The aim is to find the biaxial strain in the (10-10) plane at which AlInO3 (P6_3/mmc) reaches a band gap of 2.011 eV, to within 0.010 eV. We use PBE calculations, run in the unnamed code. We can only run the calculation at -1, 0, +1 and +2 %.

The starting point is 0 %, with a result of 2.160 eV. That is too high, and one run does not tell us which way to go, so we try a second run at +2 %. It gives 2.011 eV. This is close enough to the target of 2.011 eV, and the search ends after two runs.